# Electron affinity of CaCu2S2 (P-3m1) as a function of thickness of a film with (11-20) faces

At which thickness of a film with (11-20) faces does the electron affinity of CaCu2S2 (P-3m1) reach 3.047 eV, within 0.010 eV? We answer this with LDA calculations in VASP 6.6.1. Before these calculations, each structure was relaxed with HSE06. Calculations are available only at 3.8, 7.7, 11.5 and 15.4 Å.

The run at 15.4 Å returns 3.287 eV. An end setting was tried first, and its result exceeded the target. Settings on one side are left, so 11.5 Å is run next, yielding 3.263 eV. Moving further in the same direction, to 3.8 Å, yields 3.054 eV. This meets the target of 3.047 eV within tolerance, ending the search after three runs.